**Picking one of the films with (110) faces by its ionisation energy**

Here is the question. Which of these 15 films with (110) faces has an ionisation energy of 2.455 eV, within 0.200 eV? We calculate the ionisation energy one candidate at a time, with PBE in Quantum ESPRESSO. First, the known values. Earlier calculations give each candidate's band gap, as listed here.

```
candidate      crystal structure                     film  band gap (eV)
CsI(110)               CsCl type                    6.6 Å          3.416
PbS(110)               rock salt                    8.5 Å          1.391
Ca4ZnO5(110)                I4/m                   15.9 Å          2.257
Si5Se2S8(110)                  –  10 Å, Se at the surface          2.101
CdF2(110)               fluorite                    9.7 Å          2.684
LaH3(110)                  Fm-3m                    9.8 Å          0.735
LiCuO(110)                I4/mmm                    6.0 Å          1.704
CsAu(110)              CsCl type                    9.3 Å          1.435
TiSnO4(110)               I4_1md                    7.1 Å          2.298
Pb2ClOF(110)                Cmme                   10.6 Å          2.702
GeO2(110)                 rutile                    6.3 Å          1.755
Mg3Zn2O5(110)             I4/mmm                    4.3 Å          2.091
MgO(110)               rock salt                   16.5 Å          2.130
SiGe(110)            zinc blende          9.9 Å, H-capped          1.124
SiS2(110)                  I-42d                   12.0 Å          2.453
```

For films with (110) faces, a larger band gap mostly goes with a higher ionisation energy. That is what earlier results show. So it guides which candidate we pick.

The first candidate is Mg3Zn2O5(110). Its ionisation energy comes out at 5.105 eV.

The result is too high, so the next band gap should be smaller. SiGe(110) has 1.124 eV. It gives 4.557 eV.

That is too high. So we want a crystal whose band gap is smaller. We take LaH3(110), with a band gap of 0.735 eV. It gives 2.466 eV.

That is close enough to the target. This crystal is the one, and it took three runs to find.